Selection among crystals that contain mercury of a crystal with a prescribed minimum direct gap

A minimum direct gap of 2.781 eV, within 0.100 eV, is to be found among 10 crystals that contain mercury. Calculations with r2SCAN+D3(BJ) in VASP are carried out for one candidate at a time. For each candidate, the formation energy has already been calculated. The values are given below.

```
candidate	formation energy (eV/atom)
Hg3AsSe3SI (P6_3mc)	-0.2811
Hg3Bi2S2Cl8 (C2/m)	-0.9175
K2Hg3Sn2S8 (C2)	-0.7071
HgPbSe2 (R3m)	-0.2469
CdHgS2 (P3m1)	-0.5247
K2Hg3Ge2S8 (C2)	-0.7060
K2Hg3Si2S8 (C2)	-0.8541
HgI (I4/mmm)	-0.4788
Li2MgHgF6 (P4/mmm)	-2.5028
HgSe (P3_221)	-0.2406
```

Among crystals that contain mercury, earlier results indicate that the minimum direct gap is mostly smaller where the formation energy is higher. The candidates are selected with this in mind. For the first candidate, CdHgS2, the calculation gives 0.585 eV. To raise the result, a crystal with a lower formation energy is required, and Li2MgHgF6, with -2.5028 eV/atom, is selected. It gives 4.323 eV. This result is too high, so a crystal with a higher formation energy is taken next: Hg3Bi2S2Cl8, with a formation energy of -0.9175 eV/atom. It gives 3.478 eV. The value is too high. The next candidate is therefore K2Hg3Ge2S8, whose formation energy is higher, at -0.7060 eV/atom, and for which 2.318 eV is obtained. From a straight line through the two most recent results, a formation energy of about -0.7904 eV/atom is expected to meet the target. The next candidate is K2Hg3Si2S8, whose formation energy of -0.8541 eV/atom comes closest, and the result is 2.392 eV. The search closes without a crystal being identified. From the values computed so far and from the guiding rule, a formation energy between -0.9175 eV/atom and -0.8541 eV/atom is indicated for the sought crystal. No candidate that remains untried lies within this range. The nearest value, 2.392 eV, was found for K2Hg3Si2S8.